The aim of this numerical experiment is to find the pressure at which the mean nearest-neighbour distance of AlGaSbN (R3m) reaches 2.0812 Å, within 0.0020 Å, using PBE+D4 calculations in CP2K 2026.2. The setup permits computations at 0, 2, 4 and 8 GPa, and no further settings are included in the series.

Starting at 0 GPa, we obtain 2.1141 Å. As the current result is too high and pressure usually brings the atoms closer together, the search continues on the side this indicates, with 4 GPa. That run gives 2.0966 Å. A straight line through the last two runs reaches the target at about 7.5 GPa. The nearest available setting is 8 GPa, and there the calculation gives 2.0801 Å. Since this falls inside the tolerance, the search ends, after three runs in total.